Out of 10 crystals that contain sulfur, which one has a degree of spin polarisation near the Fermi level of 24.4 % within 2.0 %? Candidates are calculated one at a time with PBEsol in FLEUR to answer this. Each candidate comes with a known mean atomic mass, listed here.

```
candidate,structure,mean atomic mass (u)
YFeS3,cubic perovskite,48.2
Co3Ge2S2,R-3m,55.2
CrS,NiAs type,42.0
LaFeS3,cubic perovskite,58.2
Sr2IrS2O2,I4/mmm,66.2
TlCo2S2,I4/mmm,77.3
Mn4CdS5,R-3m,49.2
VMnCS,P3m1,37.5
Eu3SO2,P-3m1,86.7
GdS,rock salt,94.7
```

Among crystals that contain sulfur, earlier results indicate that a higher mean atomic mass usually goes with a higher degree of spin polarisation near the Fermi level. That trend is used to guide the search.

First up is Eu3SO2, with a result of 90.7 %.

Being too high, this calls for a candidate with a mean atomic mass that is lower. CrS, at 42.0 u, gives 0.2 %.

From a straight line through the last two points, the target should lie at a mean atomic mass of around 54.0 u. Co3Ge2S2, at 55.2 u, is the closest of those left and gives 14.6 %.

A linear estimate from the last two results points to a mean atomic mass of roughly 64.2 u. The nearest remaining crystal is Sr2IrS2O2 (66.2 u), and its result is 15.6 %.

As the result lies below the target, the search continues with TlCo2S2, where the mean atomic mass is higher at 77.3 u, and obtains 20.5 %.

Unfortunately this one ends without a hit. Every result so far, read together with the rule that steered the search, points to a mean atomic mass between 77.3 u and 86.7 u, and none of the candidates we haven't tried yet lies in that range. For the record, TlCo2S2 came closest to 24.4 % with 20.5 %.